The aim is to find the biaxial strain in the (0001) plane at which the volume per atom of Cd4HgSe5 (P3m1) reaches 29.13 Å³, within 0.05 Å³, using PBEsol calculations in VASP. For now, the runs are limited to the settings -1.2, 0, +1.2 and +2.4 %.

The first run, at 0 %, gives 28.42 Å³. The value so far is too low. Because stretching a crystal usually gives it more volume, the next run uses +1.2 %, which gives 28.79 Å³.

A straight line through the last two runs reaches the target at about +2.3 %. The nearest available setting is +2.4 %, which gives 29.15 Å³. That is close enough to 29.13 Å³, and the search stops after three runs.